Tuning the density of TaGe2 (P6_222) by strain along [0001] under uniaxial stress

The question addressed here is at which strain along [0001] under uniaxial stress the density of TaGe2 (P6_222) comes to 10.706 g/cm³ within 0.010 g/cm³. Calculations with optB88-vdW in SIESTA 5.4.2 provide the answer. Calculations are available only at the settings -1.5, 0, +1.5 and +3 %.

A first calculation at 0 % yields 10.805 g/cm³. It is known that stretching a crystal usually lowers its density. As the result so far is too high, the search moves to +1.5 %, where the value is 10.703 g/cm³. The target of 10.706 g/cm³ is thereby met within the tolerance, and the search ends after two runs. An interpolation between the runs gives about +1.46 % for a value of precisely 10.706 g/cm³.